**A target effective hole mass and where to find it among crystals of four elements**

The task is to find, among 8 crystals of four elements, one with an effective hole mass of 2.779 mₑ (within 0.030 mₑ). Candidates are calculated one by one using r2SCAN in VASP.

Here is the band gap of each candidate, from earlier calculations.

| candidate | structure | band gap (eV) |
|---|---|---|
| Mg2AlCuSe4 | I-42m | 1.96 |
| Sc3Ga3WO12 | R3 | 3.73 |
| Na2TaNbSe6 | R3 | 0.88 |
| MgCd5SeS5 | Cm | 1.74 |
| AlIn4As3P2 | Cm | 0.80 |
| Zn4Sn4SbP7 | P1 | 0.72 |
| YSc5In2N8 | R3m | 1.01 |
| Al4Ga2AsP5 | Cm | 1.78 |

In earlier results for crystals of four elements, the effective hole mass was mostly larger where the band gap was larger. This helps decide which candidate to try.

First up is YSc5In2N8, with an effective hole mass of 0.440 mₑ. That is below the target. A crystal with a larger band gap should help, so Sc3Ga3WO12 (3.73 eV) is next, giving 2.778 mₑ. This is the one. No further candidates are needed.